Among 15 crystals of space group P3m1, we are looking for one with a maximum zone-centre phonon frequency without LO shift of 552 cm⁻¹, within 30 cm⁻¹. We compute the maximum zone-centre phonon frequency without LO shift for one crystal after another, using WC in SIESTA 5.4.2. We start from what earlier calculations tell us about the volume per atom of each candidate:

| candidate | volume per atom (Å³) |
|---|---|
| LiAlS2 | 19.82 |
| CsKHfF6 | 17.26 |
| AlGaBi2 | 32.47 |
| CuBiNF | 16.99 |
| SiC | 10.49 |
| CsHfTlF6 | 17.45 |
| MgSnN2 | 14.45 |
| ZnHgTeSe | 28.98 |
| GaBPN | 11.90 |
| InCuNF | 15.25 |
| ZnCdSe2 | 25.64 |
| Al2GaAs3 | 23.26 |
| CdHgSeS | 27.35 |
| GaCuS2 | 16.92 |
| Zn3HgSeS3 | 21.87 |

We can use a trend from earlier results: among crystals of space group P3m1, when the volume per atom goes up, the maximum zone-centre phonon frequency without LO shift mostly goes down. So when the maximum zone-centre phonon frequency without LO shift should be lower, we pick a candidate whose volume per atom is larger. We begin with CsHfTlF6. The calculation gives 586 cm⁻¹. The result exceeds the target. The next choice, LiAlS2, has a larger volume per atom of 19.82 Å³ and gives 561 cm⁻¹. This is the crystal we were looking for, so the search ends here.